### Screening crystals that contain tin for a target maximum zone-centre phonon frequency without LO shift

Using MACE-MPA-0 in MACE, candidates from 14 crystals that contain tin are calculated in turn to find a maximum zone-centre phonon frequency without LO shift of 186.8 cm⁻¹, within 20.0 cm⁻¹. From earlier calculations, bulk modulus for each candidate is as follows.

```
candidate,structure,bulk modulus (GPa)
KYSn2O6,P4/mmm,153
Hf2SiSnO8,I-4m2,198
Si8Ge3Sn,P3m1,75
GeSnSe4,Imma,33
Zn3Ag3GeSn,Pm,56
YNbNi2Sn2,R3m,117
Li4CdAu2Sn,R3m,52
Sn2Sb2O7,Fd-3m,149
InCu3Au3Sn5,P3m1,69
SrLiSn,P6_3/mmc,23
Ti2SnCN2,P3m1,199
Ni4CuAgSn2,R-3m,141
InAgSnO4,Pmc2_1,98
RbLaSn2O6,P4/mmm,141
```

For crystals that contain tin, earlier calculations found a higher maximum zone-centre phonon frequency without LO shift mostly where the bulk modulus is higher. The next candidate is picked on that basis.

1. A first calculation for Sn2Sb2O7 gives 693.2 cm⁻¹.
2. That is too high, so the next candidate should have a lower bulk modulus: GeSnSe4, with 33 GPa, which gives 195.2 cm⁻¹.

The search ends here, with this crystal as the answer.